**Finding the strain along [11-20] under uniaxial stress that gives AlInSbAs (P3m1) a chosen volume per atom**

The strain along [11-20] under uniaxial stress is varied until the volume per atom of AlInSbAs (P3m1), calculated with MACE-MPA-0 in MACE 0.3.16, lies within 0.02 Å³ of 29.28 Å³. The choice is limited to -3, -2, -1 and 0 %, since runs are possible only there.

The first run, at -2 %, gives 29.17 Å³. The value so far is too low. Since stretching a crystal usually gives it more volume, the next setting is 0 %, which gives 29.41 Å³. Through the last two results, a straight line meets the target at about -1.1 %, so the next run is at -1 %. It gives 29.29 Å³. The target is reached at -1 %, where the value is 29.29 Å³.

The following table gives every run in the sequence in which it was carried out.

```
strain (%)  volume per atom (Å³)
-2                         29.17
0                          29.41
-1                         29.29
```